Searching oxygen-doped crystals for a target substitution energy

Using PBE in Quantum ESPRESSO, the substitution energy was computed candidate by candidate to find, among 13 oxygen-doped crystals, one at 3.32 eV within 0.20 eV. Earlier calculations had provided the change in volume per atom for every candidate, as summarised in the following table.

| candidate | crystal structure | defect | change in volume (%) |
|---|---|---|---|
| Si2GeN4 | Pm | O-doped, cell of 28 atoms | 1.3 |
| Na5C3N6 | Im-3m | O-doped, cell of 28 atoms | 0.6 |
| Hf2CN | P4/mmm | O-doped, cell of 32 atoms | 0.1 |
| ZrC | rock salt | O-doped, cell of 32 atoms | −0.3 |
| Sc2InN3 | P-3m1 | O-doped, cell of 24 atoms | 0.0 |
| Zr4C3N | R-3m | O-doped, cell of 32 atoms | 0.2 |
| ZrTiN2 | P4/mmm | O-doped, cell of 32 atoms | 0.2 |
| KAuF4 | I4/mcm | O-doped, cell of 24 atoms | 0.4 |
| Ca2NCl | P-3m1 | O-doped, cell of 36 atoms | −0.6 |
| ScAl2InN4 | Pm | O-doped, cell of 32 atoms | 0.7 |
| YSc2N3 | C2/m | O-doped, cell of 24 atoms | −0.4 |
| ZnGeN2 | R3m | O-doped, cell of 28 atoms | 1.9 |
| ScAl2N3 | P-3m1 | O-doped, cell of 36 atoms | −0.2 |

Previous results on oxygen-doped crystals showed the change in volume per atom and the substitution energy mostly rising together, those with a larger change in volume per atom having a higher substitution energy. This guided the search. First, 2.80 eV was obtained for O-doped KAuF4. This result was too low, so a crystal with a larger change in volume per atom was taken next: O-doped Na5C3N6, with 0.6 %, gave 3.35 eV. The result met the target of 3.32 eV within the tolerance, and this crystal was taken as the one sought.